## Finding the strain along [0001] under uniaxial stress that gives CdS (wurtzite) a target mean nearest-neighbour distance

For CdS (wurtzite) we ask which strain along [0001] under uniaxial stress gives a mean nearest-neighbour distance of 2.517 Å within 0.001 Å. The answer comes from a series of PBEsol calculations carried out in the unnamed plane-wave code. Our choice is restricted to -2, -1, 0, +1 and +2 %, because these are the only settings at which a run can be done.

The starting run at 0 % comes out at 2.521 Å. So far the result is too high. We know that stretching a crystal usually moves its atoms apart, and this tells us which side to move to. The next setting is −1 %, and it gives 2.519 Å. Fitting a straight line through the last two results gives about −2.0 %. The next run is at −2 %, as close as we can get, and it gives 2.517 Å. This matches the target of 2.517 Å within the tolerance, so the search stops after three runs.